This entry looks for a density of 5.89 g/cm³, to within 0.10 g/cm³, among 11 crystals that contain oxygen, calculating one candidate at a time with LDA in CP2K 2026.2. For guidance, the table gives the known mean atomic mass of every candidate.

```
candidate          mean atomic mass (u)
Sc2ZnO4 (spinel)                     31
CaGeO3 (R-3)                         32
Zr3TiO8 (P-43m)                      37
AlIn3Cu4O8 (C2/m)                    47
Cd2SiO4 (I4/mmm)                     45
TiSn3O6 (P4/mmm)                     50
ZnSeO4 (I4_1/a)                      35
AlCuO2 (R-3m)                        31
ScGaO3 (R3c)                         33
TiHgO3 (Imma)                        59
LaAlO3 (I4/mcm)                      43
```

Guiding the choice: in earlier results for crystals that contain oxygen, those with a higher mean atomic mass mostly had a higher density.

1. TiSn3O6 is calculated first and gives 6.77 g/cm³.
2. With the value too high, LaAlO3 comes next for its lower mean atomic mass of 43 u, and it gives 6.73 g/cm³.
3. Above target, so the next pick is Zr3TiO8, whose mean atomic mass, 37 u, is lower. Result: 5.93 g/cm³.

Close enough to 5.89 g/cm³. This crystal is the one, found after three runs.